The task was to determine at which biaxial strain in the (010) plane Hf2TiMoSi2 (P2_1/m) has a mean nearest-neighbour distance of 2.6200 Å to within 0.0010 Å. I answered it with MACE-MPA-0 runs in MACE. I can only run calculations at the following settings: -2.4, -1.2, 0, +1.2 and +2.4 %.

At +2.4 %, the first result was 2.6269 Å. At this point the result is too high. I know that stretching a crystal usually moves its atoms apart, so the next setting to try is 0 %. It gave 2.6138 Å. A straight line through the last two runs reaches the target at about +1.1 %. The nearest available setting is +1.2 %, which gave 2.6199 Å. The result lies within the tolerance of the target, so no further runs are needed.